To find the pressure that brings the lattice parameter a of MnCo2Si (Heusler) to 5.540 Å (within 0.003 Å), I ran a series of MACE-MPA-0 calculations in MACE 0.3.16. Runs are only possible at 0, 2.5, 5 and 7.5 GPa, so I'll stick to those.

My first run was at 0 GPa, which gives 5.606 Å. At this point the value is too high. Since pressure usually shortens the lattice parameters, I moved to 5 GPa, which gave 5.560 Å.

A straight line through the last two runs reaches the target at about 7.2 GPa. The nearest setting I can use is 7.5 GPa, which gives 5.539 Å. Since this is within the tolerance, I ended the search here.